Adjusting biaxial strain in the (0001) plane to reach a target maximum zone-centre phonon frequency without LO shift in NaInS2 (R-3m)

At which biaxial strain in the (0001) plane does the maximum zone-centre phonon frequency without LO shift of NaInS2 (R-3m) reach 269 cm⁻¹, within 1 cm⁻¹? We answer this with calculations using PBEsol in the unnamed plane-wave code. Runs can be done at 0, +1, +2 and +3 %, and at no other setting.

The first run, at 0 %, gives 284 cm⁻¹. The result of the first run, made at the edge of the range of settings, was above the target. This leaves settings on one side only. Of these, +2 % is run next, with the result 272 cm⁻¹.

The target is not yet reached, but the direction is correct. The next setting is +3 %, which gives 267 cm⁻¹. The target of 269 cm⁻¹ lies between the results of +2 % and +3 %. These two settings are neighbours, so there is nothing left to try between them, and neither result is within the tolerance. The closer result belongs to +3 %, at 267 cm⁻¹. By linear interpolation, the target would be reached at about +2.6 %.